### Tuning the mean nearest-neighbour distance of TaNb4CN4 (Amm2) by shear strain between [010] and [100]

I want to know at what shear strain between [010] and [100] the mean nearest-neighbour distance of TaNb4CN4 (Amm2) comes to 2.2016 Å, within 0.0009 Å, and I determine this from PET-OMAD-S calculations run in UPET 0.3.1. Runs are available only at 0, +0.75, +1.5 and +2.25 %.

A first calculation at +2.25 % yields 2.1995 Å.

I began at one end of the available settings. The value was too low, so the only settings left to try were on one side, and I continued with +1.5 %. It gave 2.2042 Å. I have to report that none of the settings fits. +1.5 % and +2.25 % are neighbours and bracket 2.2016 Å, but both are outside tolerance. Of the two, +2.25 % is closer at 2.1995 Å. A linear estimate between them gives about +1.91 %.